Among 12 films that contain nitrogen, we look for one with a density of states near the Fermi level of 0.48 states/eV per atom ± 0.01 states/eV per atom. Candidates are calculated one by one with PBEsol in Quantum ESPRESSO.

Table: mean nearest-neighbour distance for each candidate, from earlier calculations.

| candidate | crystal structure | film | mean nearest-neighbour distance (Å) |
|---|---|---|---|
| WN(10-10) | NiAs type | 9.8 Å | 2.1361 |
| MoN(10-10) | P6_3/mmc | 9.8 Å | 2.1093 |
| HfNb2CN2(001) | Immm | 14.1 Å | 2.1602 |
| HfTiNbN3(110) | I4mm | 8.7 Å | 2.1049 |
| Ti4CN3(010) | C2/m | 6.0 Å | 1.9974 |
| WMo2N3(11-20) | P-6m2 | 7.1 Å | 2.0963 |
| ZrHfCN(11-20) | R3m | 9.7 Å | 2.1938 |
| Nb3CN2(100) | C2/m | 9.4 Å | 2.1013 |
| Zr2HfN3(001) | I4/mmm | 20.4 Å | 2.2315 |
| Zr2TiN3(10-10) | P-3m1 | 8.2 Å | 2.0819 |
| Ti2CN(100) | Pmmn | 7.5 Å | 2.0365 |
| Ti3MoCN(010) | Imm2 | 6.3 Å | 2.0182 |

Since earlier results for films that contain nitrogen mostly pair a larger mean nearest-neighbour distance with a lower density of states near the Fermi level, the search is guided by the mean nearest-neighbour distance.

The first candidate is Zr2TiN3(10-10). Its density of states near the Fermi level comes out as 0.56 states/eV per atom. Since the value is too high, the next candidate has a larger mean nearest-neighbour distance: WN(10-10), with 2.1361 Å. Result: 0.29 states/eV per atom. By a straight line through the last two points, the target lies near a mean nearest-neighbour distance of 2.0980 Å. WMo2N3(11-20), with 2.0963 Å, comes closest and gives 0.61 states/eV per atom. Drawing a straight line through the last two results gives a mean nearest-neighbour distance of about 2.1125 Å. The closest remaining crystal is MoN(10-10), at 2.1093 Å, with 0.48 states/eV per atom. That is the crystal we were looking for, found after four runs.